**Pressure as a control on the volume per atom of LaMnO3 (cubic perovskite)**

For LaMnO3 (cubic perovskite), we search for the pressure that yields a volume per atom of 11.618 Å³ within 0.030 Å³, running CHGNet 0.3.0 calculations in the chgnet package. We restrict the runs to 0, 3, 6, 9 and 12 GPa, and no intermediate settings are computed.

We begin at 0 GPa and obtain 12.267 Å³. The value so far is too high. Since pressure lowers the volume per atom, the search moves to 6 GPa, which gives 11.879 Å³. Drawing a straight line through the two latest results puts the target near 10.0 GPa. At 9 GPa, the closest setting on offer, the result is 11.709 Å³. A straight line through the last two runs reaches the target at about 10.6 GPa. The nearest available setting is 12 GPa, and it gives 11.554 Å³. No available setting meets the target. The target of 11.618 Å³ lies between the results for 9 GPa and 12 GPa, which are neighbours, and 12 GPa comes closest with 11.554 Å³. Linear interpolation between them places the target near 10.8 GPa.